# Finding a target volume per atom in crystals of three elements

We search 12 crystals of three elements for one with a volume per atom of 26.3 Å³, within 0.9 Å³. Each candidate is calculated separately with PBE in VASP.

The mean atomic mass of each candidate is already known:

```
candidate            mean atomic mass (u)
In3Sb2P (I-4m2)                     103.2
Dy2Al7Ni (I4_1md)                    57.3
Y3CrB7 (Cmcm)                        35.9
CaGa9Fe (P6_3/mmc)                   65.8
Pb2NCl (R-3m)                       116.0
TiSi4C5 (I-4m2)                      22.0
LaFe4Sn2 (P4_2/mnm)                  85.7
In6Sb5As (Cm)                       114.4
Sr2Ta2O7 (Fd-3m)                     59.0
Al2CuB6 (R-3m)                       20.3
InB3P4 (R3m)                         33.9
MnCoAs (Pnma)                        62.9
```

In crystals of three elements, a larger volume per atom mostly goes with a higher mean atomic mass, according to earlier results. This guides the search.

We calculate In6Sb5As first and get 35.3 Å³.

The value is above the target. We move to a lower mean atomic mass and try CaGa9Fe (65.8 u), which gives 18.2 Å³.

The linear estimate is a mean atomic mass of about 88.8 u. The closest remaining candidate is LaFe4Sn2, at 85.7 u, which gives 18.7 Å³.

That falls short. A higher mean atomic mass should help, so we take In3Sb2P with 103.2 u. It yields 32.9 Å³.

Across four runs, the search did not reach its goal. The data and the guiding rule place the wanted mean atomic mass between 85.7 u and 103.2 u. There is no untried candidate in that interval. The nearest value was 32.9 Å³, for In3Sb2P.